# Picking one of the crystals of space group P3m1 by its longitudinal speed of sound

Out of 9 crystals of space group P3m1, we wanted the one whose longitudinal speed of sound is 2.03 km/s, give or take 0.10 km/s. Each candidate was calculated in turn with SevenNet-l3i5, using SevenNet 0.13.0.

The table below gives the mean atomic mass of each candidate, which was known in advance.

```
candidate   mean atomic mass (u)
Cd4Te2SeS                    102
ZnHgAsBr                     105
PtSi5SnC5                     43
Zn3TeSeS                      72
Hf3W3Si2C4                    99
ZrNbC                         65
LiBSe2                        44
MgCd2Hg3S6                    87
Ti2NbP2C                      44
```

The choice is guided by earlier results for crystals of space group P3m1: in those, a higher mean atomic mass mostly came with a lower longitudinal speed of sound.

1. For the first run I took Zn3TeSeS, and the result is 3.95 km/s.
2. This is more than the target, which points toward a higher mean atomic mass. Hf3W3Si2C4, with 99 u, gives 5.06 km/s.
3. The result for Hf3W3Si2C4 moved away from the target, against the rule of thumb, so the mean atomic mass is not all that counts. The search goes on. To bring the value down, the next candidate is ZnHgAsBr, with a higher mean atomic mass of 105 u. It gives 2.09 km/s.

That is close enough to 2.03 km/s, so the search stops with this crystal.